We sought the biaxial strain in the (001) plane at which the mean nearest-neighbour distance of AlGa3O6 (Cm) reached 1.8687 Å to within 0.0008 Å, using PET-MAD-S 1.6 calculations in UPET. The available runs covered 0, +1, +2 and +3 % and no other settings.

The first run, at 0 %, gave 1.8520 Å. Because stretching a crystal usually moves its atoms apart, and the value so far was too low, we moved to +2 %. It gave 1.8637 Å.

A linear estimate from the last two runs put the target near +2.9 %, so we ran at +3 %, the closest setting available. It gave 1.8690 Å. This met the target of 1.8687 Å within the tolerance after three runs in total.